Calculations with PET-OMat-S in UPET are used to find at which share of Nb replaced by Hf the Young's modulus of Nb2C (CdI2 type) comes to 200 GPa, within 9 GPa. Runs could be performed at 0, 33.3, 83.3 and 100 % and at no other settings.

The first run, at 100 %, gives 132 GPa. With the first run placed at the extreme end of the range and its result too low, the search could only move in one direction. 83.3 % was therefore tried next, giving 140 GPa. Going further in the same direction, a run at 33.3 % gives 174 GPa. Continuing in the same direction to 0 % gives 221 GPa, since the last step did not go far enough. No setting met the target. The neighbouring settings 0 % and 33.3 % bracket the target of 200 GPa, but neither result falls within the tolerance. The closer of the two is 0 %, with 221 GPa, and a straight line between the two results reaches the target at about 15 %.